For BaSrTi2O6 (P4/mmm), what strain along [001] under uniaxial stress gives a uniaxial stress of −1.089 GPa within 0.200 GPa? Calculations with rigid-ion Morse, done in LAMMPS 22 Jul 2025, will tell us. The calculations can only be run at the following settings: -1.5, -0.75, +0.75 and +1.5 %.

To start, we try +0.75 %, which gives 1.068 GPa. The result so far is too high. Since more stretching needs more tensile stress, the next setting should lie on the side that corrects this, so we ran −0.75 %, which gave −1.160 GPa. That is close enough to the target of −1.089 GPa, and no further runs were needed. In total the search took two runs.